The question now is at which biaxial strain in the (0001) plane the volume per atom of VWMo2Se8 (P-6m2) reaches 19.948 Å³, to within 0.020 Å³. I answer it with PBE+D3(BJ) calculations in VASP. Keep in mind that the only settings I am able to compute are 0, +0.5, +1 and +1.5 %.

I begin at +1.5 %, which gives 20.102 Å³.

The current result is too high. I use the fact that stretching a crystal usually gives it more volume, so +0.5 % is the natural next step. It gives 19.787 Å³.

The linear estimate from the last two runs is about +1.01 %. The nearest setting I can use is +1 %, and there I obtain 19.944 Å³.

This is close enough to the target of 19.948 Å³, and the search ends after three runs.